# Screening crystals that contain hafnium by volume per atom

The question was which of 10 crystals that contain hafnium has a volume per atom of 25.158 Å³, within 0.500 Å³. I calculated the volume per atom one candidate at a time with SevenNet-l3i5+D3(BJ) in SevenNet. The table gives the mean atomic mass, known beforehand, for each candidate.

```
candidate,structure,mean atomic mass (u)
Sr2ZrHfO6,P4/mmm,54.1
BaZrHfPbO6,Pmmm,71.0
Li2HfF6,P-31m,34.0
Hf3Se2S4,P-3m1,91.3
Ba2Hf7Se16,R-3,111.5
HfSn2Se4S2,Cm,88.4
HfC,zinc blende,95.3
Ba2Hf7S16,R-3,81.5
HfGeO4,P2/c,52.5
Mg2HfTiO6,Pmm2,37.1
```

The guide here was a trend from earlier results for crystals that contain hafnium, in which a higher mean atomic mass mostly comes with a larger volume per atom. First up was Sr2ZrHfO6, with a result of 14.262 Å³. Since the result was too low, I moved to a crystal with a higher mean atomic mass, Ba2Hf7Se16 (111.5 u), and got 25.492 Å³. That matches the target of 25.158 Å³, so the search among the crystals ended here after two runs.